For Ti2TeS3 (P3m1), the biaxial strain in the (0001) plane is varied until the density reaches 4.492 g/cm³ within 0.010 g/cm³. Each run is a PBE+D3(BJ) calculation in VASP 6.6.1. At present, the runs are limited to -2, -1, 0, +1 and +2 %.

Starting at 0 % gives a value of 4.427 g/cm³. It is known that stretching a crystal usually lowers its density. With the current value too low, the next setting is -2 %, and it gives 4.574 g/cm³. Drawing a straight line through the last two results puts the target near -0.9 %. The closest setting on offer, -1 %, gives 4.499 g/cm³. With the target of 4.492 g/cm³ met within the tolerance, the search ends.